Which biaxial strain in the (0001) plane gives Mg2ZnO3 (P-3m1) a minimum direct gap of 4.098 eV within 0.008 eV? Runs with r2SCAN in VASP answer this. Runs are possible only at -2.4, -1.6, -0.8 and 0 %.

Run 1 at -0.8 %: 4.043 eV.

The result is too low, but a single run does not give the direction. At 0 %: 3.983 eV.

The last two runs, joined by a straight line, put the target near -1.53 %. At -1.6 %, the closest setting available: 4.099 eV.

The search is complete after three runs, as this result lies within tolerance.